Problem: at which strain along [110] under uniaxial stress does the band gap of AlN (rock salt) reach 5.380 eV, within 0.009 eV? I answer this with SCAN+rVV10 calculations in VASP. I can only carry out calculations at -3, -2, -1 and 0 % and at no other setting.

I start at -1 %, which gives 5.545 eV. The value is above the target. To learn which direction lowers it, I run a second point at -2 % and get 5.489 eV.

The result improved but is not there yet, so I continue in the same direction to -3 %, finding 5.374 eV. This is within the tolerance, so the search ends here after three runs. If I interpolate between the runs, the value 5.380 eV falls at about -2.95 %.